## Screening crystals of space group P-43m by maximum zone-centre phonon frequency without LO shift

Question: which of 11 crystals of space group P-43m reaches a maximum zone-centre phonon frequency without LO shift of 1237.05 cm⁻¹, within 20.00 cm⁻¹? I answer it one calculation at a time, with PET-OMat-S in UPET 0.3.1.

Each candidate's mean nearest-neighbour distance, taken from earlier calculations, is shown below.

\begin{tabular}{lr}
\hline
candidate & mean nearest-neighbour distance (Å) \\
\hline
Cu4HN & 1.68 \\
Mg3ZnSe4 & 2.54 \\
Al4As3P & 2.43 \\
Ga4As3P & 2.44 \\
Mg3Cu3Bi4 & 2.79 \\
Si3Ge4Sn & 2.47 \\
Zr4Co4Sb3P & 2.58 \\
GaIn3Sb4 & 2.78 \\
Y3GaN4 & 2.14 \\
In4As3P & 2.63 \\
In4Sb3P & 2.73 \\
\hline
\end{tabular}

Among crystals of space group P-43m, a larger mean nearest-neighbour distance has mostly gone with a lower maximum zone-centre phonon frequency without LO shift in earlier results. This guides my choice.

I begin with Al4As3P and get a maximum zone-centre phonon frequency without LO shift of 385.50 cm⁻¹. That is below the target. Next is Cu4HN, with a smaller mean nearest-neighbour distance of 1.68 Å. Result: 1234.31 cm⁻¹. This is the crystal I was looking for.